Target net spin moment per atom in crystals that contain manganese: a candidate search

The question is which of 10 crystals that contain manganese has a net spin moment per atom of 1.02 μB, within 0.04 μB. The net spin moment per atom is calculated for one candidate at a time with r2SCAN in VASP. All structures were relaxed with PBEsol before these calculations were carried out.

The following table lists the previously calculated density of states near the Fermi level of each candidate.

| candidate | structure | DOS within 0.2 eV of the Fermi level (states/eV per atom) |
|---|---|---|
| MnCoNi5Cu | Pmmm | 0.672 |
| Mn3Ru3Sn2 | P4mm | 0.825 |
| MnCoPd | P-3m1 | 0.845 |
| LaMnRuSi2 | I-4m2 | 0.310 |
| MnFe3 | R-3m | 0.749 |
| MnCoNi5Os | Pmm2 | 0.686 |
| MnFe3 | P2/m | 0.657 |
| MnCoRuSi | F-43m | 0.441 |
| MnN | rock salt | 0.456 |
| MnFeNi5Pt | Pmmm | 0.458 |

Earlier results for crystals that contain manganese indicate that those with a higher density of states near the Fermi level mostly have a larger net spin moment per atom, and the choice was guided by this.

For Mn3Ru3Sn2, taken as the first candidate, 1.45 μB is obtained. The value is too high. A candidate with a lower density of states near the Fermi level, MnFe3 (P2/m) at 0.657 states/eV per atom, was calculated next and yields 1.93 μB. Contrary to the rule of thumb, MnFe3 (P2/m) moved the result away from the target. Density of states near the Fermi level alone does not decide the outcome, and the search goes on. As the result is above the target, LaMnRuSi2 was chosen next for its lower density of states near the Fermi level (0.310 states/eV per atom). This gives 0.53 μB. A linear estimate from the last two results places the target near a density of states near the Fermi level of 0.431 states/eV per atom. The closest remaining candidate is MnCoRuSi, at 0.441 states/eV per atom, which gives 1.01 μB. The search therefore stops here, since this is the crystal that was sought.